Finding the pressure that gives Sn (diamond) the lattice parameter a we want

The question here is simple: which pressure gives Sn (diamond) a lattice parameter a of 6.33 Å, to within 0.01 Å? We answer it step by step with LDA calculations in GPAW. You cannot pick any setting you like, though. A run can be carried out at 0, 1.5, 3 and 6 GPa only.

The first run, at 0 GPa, gives 6.45 Å. At the moment the value is too high. It helps to recall that pressure usually shortens the lattice parameters. Following this, we choose 3 GPa, and the result is 6.33 Å. This lies within the tolerance, so the search is finished after two runs.